**Which of the crystals that contain tungsten has the Fermi velocity we want?**

Our task is to find, among 8 crystals that contain tungsten, a crystal whose Fermi velocity is 5.6 ×10⁵ m/s, within 0.1 ×10⁵ m/s. We use vdW-DF-cx in VASP and calculate one candidate after another.

Before we start, the table shows the known mean atomic mass of every candidate.

| candidate | structure | mean atomic mass (u) |
|---|---|---|
| TaWN2 | P3m1 | 98.2 |
| MnW | Cmmm | 119.4 |
| Pt2W | Immm | 191.3 |
| WMoN2 | P3m1 | 77.0 |
| WN | NiAs type | 98.9 |
| AlWN2 | P3m1 | 59.7 |
| WN | WC type | 98.9 |
| Co2WSi | Heusler | 82.4 |

Here is a helpful pattern from earlier results: among crystals that contain tungsten, the mean atomic mass and the Fermi velocity mostly rise together. So we let the mean atomic mass guide our choice.

First we calculate MnW and get a Fermi velocity of 4.5 ×10⁵ m/s. The value is below the target. We move to a higher mean atomic mass and pick Pt2W, with 191.3 u, which gives 5.6 ×10⁵ m/s. We have found our crystal, so the search is finished.